Tuning the mean nearest-neighbour distance of InAuTeS (R3m) by pressure

At which pressure does the mean nearest-neighbour distance of InAuTeS (R3m) come to 2.572 Å, to within 0.003 Å? Calculations with PBE in CP2K 2026.2 are used to find out. Permitted settings for the runs: 0, 1.5, 3 and 4.5 GPa.

At 3 GPa, the calculated value is 2.551 Å.

The current result is too low. Since pressure usually brings the atoms closer together, the next run uses 1.5 GPa, on the side this indicates. It gives 2.566 Å.

The target has not yet been reached in this direction, and 0 GPa is tried next. The result is 2.582 Å.

No setting satisfies the tolerance. The neighbouring settings 0 GPa and 1.5 GPa bracket the target of 2.572 Å, and of these 1.5 GPa comes closest, with 2.566 Å. Interpolating linearly between them places 2.572 Å at about 0.9 GPa.